**Finding the pressure that gives WMo3Se2S6 (Cm) the wanted minimum direct gap**

Using PBE0@PBE in GPAW 26.7.0, I search for the pressure at which the minimum direct gap of WMo3Se2S6 (Cm) equals 2.61 eV, within 0.01 eV. Before these calculations, I relaxed the crystal structures with r2SCAN+D3(BJ). The settings at which I am able to carry out runs are 0, 2, 4 and 6 GPa.

A run at 0 GPa comes first, and it yields 2.67 eV. Since I began at an extreme setting and the value was too high, every remaining candidate lies on one side of it. I therefore move to 2 GPa and obtain 2.61 eV. That is close enough to the target of 2.61 eV, and I stop after two runs.